Here I determine, with PBEsol calculations in CP2K 2026.2, the biaxial strain in the (001) plane at which In3SbAsP (Cm) has a volume per atom of 29.5 Å³ within 0.1 Å³. I could only run the calculations at -3.6, -2.4, -1.2 and 0 %.

Starting at −3.6 %, I get 28.7 Å³.

The last result was too low. Since stretching a crystal usually gives it more volume, the target lies toward −1.2 %, and that run gave 29.5 Å³.

This meets the target: at −1.2 % the value is 29.5 Å³, after two runs.